## Solution sheet: biaxial strain in the (001) plane and the mean nearest-neighbour distance of KGe3P3 (Pmc2_1)

We look for the biaxial strain in the (001) plane that brings the mean nearest-neighbour distance of KGe3P3 (Pmc2_1) to 2.4817 Å. A deviation of 0.0010 Å is allowed. The method is PET-MAD-S 1.6+D3(BJ), in UPET 0.3.1. The choice of setting is limited to -1.2, 0, +1.2 and +2.4 %.

The calculation at −1.2 % comes first. It gives 2.4601 Å. The value so far is too low. We know that stretching a crystal usually moves its atoms apart. So the next setting is +1.2 %. It gives 2.4763 Å. From the last two runs, a straight line puts the target at about +2.0 %. The nearest setting is +2.4 %. There we get 2.4811 Å. This is within the tolerance. The search ends.

The table below lists all runs in the order in which they were made.

| strain (%) | mean nearest-neighbour distance (Å) |
|---|---|
| −1.2 | 2.4601 |
| 1.2 | 2.4763 |
| 2.4 | 2.4811 |